# Target elastic constant C13 among crystals that contain germanium

Target: an elastic constant C13 of 21.88 GPa, within 0.40 GPa, among 11 crystals that contain germanium. Each candidate is calculated in turn with PBE+D3(BJ) in the unnamed plane-wave code.

Each candidate's volume per atom, as obtained in earlier calculations, is given in the table.

```
candidate          volume per atom (Å³)
GeSeS (P-3m1)                      20.8
Ge3SeS5 (P3m1)                     19.9
TiGePTe2 (R3m)                     22.2
Ge2Se3S (P3m1)                     21.6
ScInGeS (P3m1)                     24.4
GeSe2 (CdI2 type)                  22.2
Ge2SeS3 (P3m1)                     20.1
SiGeS4 (P-4m2)                     21.3
Ge3Se2S4 (P-3m1)                   20.3
GeSnSe4 (P-3m1)                    23.8
GeSn2Se6 (P-31m)                   24.6
```

In crystals that contain germanium, earlier results link a larger volume per atom mostly to a higher elastic constant C13. This trend guides which candidate comes next. The elastic constant C13 of GeSeS, the first candidate, comes out as 15.00 GPa. Since the value falls short of the target, GeSnSe4 follows, with a larger volume per atom (23.8 Å³) and a result of 22.01 GPa. GeSnSe4 gives 22.01 GPa and so meets the target, after two runs.